The question addressed here is at which strain along [0001] under uniaxial stress the uniaxial stress of Y2ScAlO6 (R-3) comes to -2.028 GPa, allowing a deviation of 0.400 GPa. Calculations with PBEsol, run in GPAW, are used to answer it. The settings available for runs are -1.6, -0.8, +0.8 and +1.6 %, and each run uses exactly one of them.

The initial run is made at -1.6 % and gives -3.745 GPa. The result up to here was too low. Given that more stretching needs more tensile stress, the appropriate next setting was -0.8 %, and it gave -1.830 GPa. The result falls within the tolerance around the target -2.028 GPa, which ended the search after two runs. If the runs are interpolated, exactly -2.028 GPa is expected at about -0.883 %.